Which of the 11 point defects in crystals that contain sulfur reaches a change in volume per atom of 0.92 %, within 0.10 %? We answer this by calculating candidates one at a time with r2SCAN+D3(BJ) in VASP. For each candidate, the distance to the site's neighbours is known from previous calculations, as listed below.

| candidate | crystal structure | defect | mean distance to neighbours (Å) |
|---|---|---|---|
| W2TeSe2S | P3m1 | 5.56% P | 2.381 |
| Hf2Se3S | Pm | Sb-doped, cell of 24 atoms | 2.883 |
| MoSnS4 | P-6m2 | Bi-doped, cell of 24 atoms | 2.649 |
| Sn2Se3S | P2/m | 12.5% Sb | 2.697 |
| Ga4TeSe2S | P3m1 | As-doped, cell of 32 atoms | 2.423 |
| W4SeS7 | P3m1 | Bi-doped, cell of 36 atoms | 2.886 |
| Ti2SnS6 | P-31m | In-doped, cell of 27 atoms | 2.590 |
| PtTeS | P-3m1 | Sb-doped, cell of 24 atoms | 2.662 |
| ZrVSe2S2 | P-3m1 | N-doped, cell of 24 atoms | 2.057 |
| ReWMo2S8 | Pmm2 | 6.25% P | 2.427 |
| W2Mo2SeS7 | P3m1 | 4.76% P | 2.402 |

Earlier results for point defects in crystals that contain sulfur show that those with a larger distance to the site's neighbours mostly have a larger change in volume per atom. We use this to guide the choice of candidates.

Our first calculation was for W2Mo2SeS7 with 4.76% P. Its change in volume per atom is -0.60 %. This falls short of the target. A candidate with a larger distance to the site's neighbours is needed, and Bi-doped MoSnS4, with a distance to the site's neighbours of 2.649 Å, gives 1.35 %. Drawing a straight line through the last two results, we expect the target at a distance to the site's neighbours of roughly 2.595 Å. In-doped Ti2SnS6, with 2.590 Å, is the nearest remaining candidate and gives 0.94 %. The result lies close enough to 0.92 %, which makes this crystal the one we wanted. The search ended after three runs.